Matching a wanted density among crystals of space group R-3m

The search covers 9 crystals of space group R-3m. The goal is a density of 7.042 g/cm³, within 0.200 g/cm³. One by one, candidates get an LDA calculation in CP2K.

We already know the mean atomic mass of all candidates. Here it is.

```
candidate  mean atomic mass (u)
AgBiSe2                  118.70
NiGe                      65.66
As                        74.92
ZnGeSe2                   73.99
GaInAs2                   83.60
Si3C2                     21.66
Co2PF                     41.96
MgSn3C4N8                 33.78
Ca2IN                     55.27
```

The choice follows a trend seen in earlier results for crystals of space group R-3m. In these crystals, the density mostly rises with the mean atomic mass. A higher mean atomic mass usually means a higher density. We start with Si3C2. The result is 3.193 g/cm³. To bring the value up, we need a higher mean atomic mass. GaInAs2 has 83.60 u and gives 6.874 g/cm³. The result is within the tolerance of the target value. This crystal is the answer.